On the choice of biaxial strain in the (001) plane for a given in-plane stress of Si2N2O (Cmc2_1)

The question addressed is which biaxial strain in the (001) plane brings the in-plane stress of Si2N2O (Cmc2_1) to -3.49 GPa, within 0.80 GPa. Answers are obtained from PBEsol calculations carried out in VASP. Calculations are available only at the following settings: -2.4, -1.2, +1.2 and +2.4 %.

At -2.4 %, the initial calculation yields -6.95 GPa. So far the value is too low. It is known that more stretching needs more tensile stress. The search therefore moves to -1.2 %, and the result is -3.66 GPa. This is within the tolerance around the target, and no further runs are needed. The search required two runs in total.